A formation energy of −2.77 eV/atom, to within 0.06 eV/atom, is sought among 11 crystals of space group P4/nmm. One candidate at a time is calculated with PBE+D3(BJ) in GPAW. The candidates are listed below together with their known mean atomic mass.

| candidate | mean atomic mass (u) |
|---|---|
| GaAuS2 | 82.70 |
| GaAuSe2 | 106.16 |
| InBi | 161.90 |
| CuBr | 71.72 |
| GaAuTe2 | 130.47 |
| ZrSiTe | 82.30 |
| Bi2Te | 181.85 |
| CaCdF4 | 38.08 |
| WS3 | 70.00 |
| SnO | 67.35 |
| SiSnTe | 91.46 |

Among crystals of space group P4/nmm, those with a higher mean atomic mass have mostly been found to have a higher formation energy as well. The choice is guided accordingly. The search is begun with WS3, for which −0.13 eV/atom is obtained. The value exceeds the target. Next, CaCdF4 is chosen for its lower mean atomic mass (38.08 u), and −2.81 eV/atom is obtained. The search is ended here, since this crystal is the one sought. It was found after two runs.